**Searching crystals of three elements for a given effective electron mass**

There are 13 crystals of three elements to choose from, and the goal is an effective electron mass of 0.95 mₑ within 0.03 mₑ. Candidates are calculated in turn with PBEsol in VASP. All geometries come from an earlier relaxation with PBE. Here is the band gap of each candidate, taken from earlier calculations:

```
candidate,structure,band gap (eV)
Y2Si2O7,C2/m,4.7
BaSnF6,R-3,5.6
NbBO4,I4_1/amd,2.5
ScInN2,R-3m,1.8
Ga4AsP3,Amm2,1.0
Ge5SnN8,I-4,1.0
B3BiO6,C2,3.9
SiGe3O8,C2,3.6
Ge4Te3Se,R3m,0.4
Tl3ICl2,P-6m2,2.0
CdGeN2,P2_1/c,0.6
NaBiO2,P2_1/m,1.4
ZrHf3O8,Cmmm,3.6
```

For crystals of three elements, earlier results link a larger band gap to a larger effective electron mass in most cases. This is used to pick the next candidate.

1. I started with SiGe3O8 and got an effective electron mass of 0.52 mₑ.
2. To bring the value up, the next candidate has a larger band gap: B3BiO6 (3.9 eV). The result is 0.95 mₑ.

With this result inside the tolerance, the search is complete after two runs.